**A search among films with (110) faces that contain silicon for a chosen work function**

Among 14 films with (110) faces that contain silicon, I wanted to find one with a work function of 3.95 eV, allowing 0.06 eV. Rather than calculating all of them, I computed the work function with r2SCAN in the unnamed plane-wave code for one candidate after another.

Earlier calculations provide the mean nearest-neighbour distance of every candidate, and I collect them here.

```
candidate           crystal structure                     film  mean nearest-neighbour distance (Å)
TiSiGe(110)                      Fdd2                    4.2 Å                               2.4836
Na2CdSi(110)                    F-43m                    7.4 Å                               2.8873
ThSi2(110)                   I4_1/amd                    5.8 Å                               2.6031
PtW3Si3Ge2(110)                     –  14 Å, Pt at the surface                               2.6004
FeSi(110)                   CsCl type                   13.5 Å                               2.3276
NiPtSi2(110)                   Pmc2_1                    8.8 Å                               2.2965
TiTaSi3Ge(110)                      –   8 Å, Ge at the surface                               2.5071
RuSi(110)                   CsCl type                    8.2 Å                               2.4694
Co2Ir7Ru5Si14(110)                  –  15 Å, Co at the surface                               2.4386
Zr3Si(110)                     P4_2/n                    7.7 Å                               2.7645
NiSi2(110)                   fluorite                    9.6 Å                               2.2986
IrRuSi2(110)                        –  15 Å, Ru at the surface                               2.4631
TiTaSi4(110)                     F222                    6.2 Å                               2.4384
Mn5Al3Co10Si2(110)                  –  10 Å, Si at the surface                               2.3829
```

Among films with (110) faces that contain silicon, a larger mean nearest-neighbour distance has mostly gone together with a smaller work function in earlier results, and I let this guide my choice.

The first candidate is PtW3Si3Ge2(110), with a work function of 5.01 eV. The result is above the target. Moving to a larger mean nearest-neighbour distance, I took Na2CdSi(110), at 2.8873 Å, which gives 2.39 eV. On a linear estimate, the target corresponds to a mean nearest-neighbour distance of about 2.7165 Å. Among the candidates not yet tried, Zr3Si(110) is closest with 2.7645 Å. Its result is 3.38 eV. Since the value falls short of the target, the next candidate should have a smaller mean nearest-neighbour distance. I chose ThSi2(110) (2.6031 Å) and obtained 3.66 eV. The search therefore ends without a match. Taken together with the rule I followed in choosing candidates, the results so far place the wanted crystal at a mean nearest-neighbour distance between 2.6004 Å and 2.6031 Å, yet none of the candidates I have not tried falls in that interval. The nearest result came from ThSi2(110), at 3.66 eV.